## Finding the right density of states near the Fermi level among crystals of space group P4mm that contain carbon

Which of these 10 crystals of space group P4mm that contain carbon has a density of states near the Fermi level of 0.46 states/eV per atom, give or take 0.01 states/eV per atom? We work through them one by one with r2SCAN runs in VASP.

From earlier calculations we already know the mean nearest-neighbour distance for every candidate. Here they are:

| candidate | mean nearest-neighbour distance (Å) |
|---|---|
| Hf3TiCN3 | 2.1812 |
| Hf3SiCN3 | 2.1459 |
| Nb3Mo3C4 | 2.1043 |
| TiMoCN | 2.1232 |
| TiVCN | 2.0690 |
| Nb2Cr2CN | 2.0697 |
| Ti2Nb2CN3 | 2.1289 |
| Zr2Nb2CN3 | 2.2084 |
| TiNbCN | 2.1601 |
| Hf2Nb2CN3 | 2.1814 |

In earlier results for crystals of space group P4mm that contain carbon, those with a larger mean nearest-neighbour distance mostly showed a lower density of states near the Fermi level. So we lean on the mean nearest-neighbour distance when choosing.

First candidate: Hf3SiCN3, with a density of states near the Fermi level of 0.23 states/eV per atom. Below target. Next is TiVCN, with a smaller mean nearest-neighbour distance (2.0690 Å). Result: 0.55 states/eV per atom. The linear estimate points to a mean nearest-neighbour distance of about 2.0906 Å. Closest among the rest is Nb3Mo3C4, with 2.1043 Å. Result: 0.46 states/eV per atom. This one fits 0.46 states/eV per atom within the tolerance, so the search ends here after three runs.